The question here is which biaxial strain in the (0001) plane gives TiSi2C3 (P3m1) a minimum direct gap of 2.189 eV, within 0.020 eV, and we settled it with GLLB-SC calculations in GPAW. We took structures that had already been relaxed with PBEsol. The available runs are restricted to -4.5, -3, -1.5 and 0 %, and intermediate settings were not computed.

The first run, at −4.5 %, gives 1.745 eV.

With the first run at an extreme setting giving too low a value, there was only one way to go, and −3 % was run next, giving 1.883 eV.

From a straight line through the two latest points, the target should lie at about +0.3 %. The closest setting, 0 %, gives 2.195 eV.

The target, 2.189 eV, is thus reached within the tolerance after three runs, and the search ends.